Our task is to find, among 9 sheets that contain antimony, a crystal whose electron affinity is 3.32 eV, within 0.03 eV. We use PBE0@PBE in GPAW 26.7.0 and calculate one candidate after another. Before these calculations, the crystal structures had been relaxed with a different method, r2SCAN+D3(BJ). Before we start, it helps to look at the band gap of each candidate. These values come from earlier calculations:

```
candidate             form  band gap (eV)
SbAsI6        single layer          3.374
SbBr3             2 layers          4.341
Bi3SbTe6      single layer          1.914
Sb4Se3S3          2 layers          2.141
Bi2Sb2Te5S        2 layers          1.324
BiSb3Te3Se3   single layer          1.560
BiSb3Te6      single layer          1.765
Bi5SbTe9          2 layers          1.436
Bi2Sb4Te3Se6  single layer          1.782
```

For sheets that contain antimony, a larger band gap mostly goes with a smaller electron affinity, as earlier results show. That helps us decide which candidate to try.

First we calculate BiSb3Te6 and get an electron affinity of 3.84 eV. Too high. So we look for a larger band gap and choose SbAsI6, at 3.374 eV. Its result is 3.44 eV. That is too high, so next we try a crystal with a larger band gap: SbBr3, whose band gap is 4.341 eV. It gives 3.32 eV. That is the crystal we wanted. The search ends here.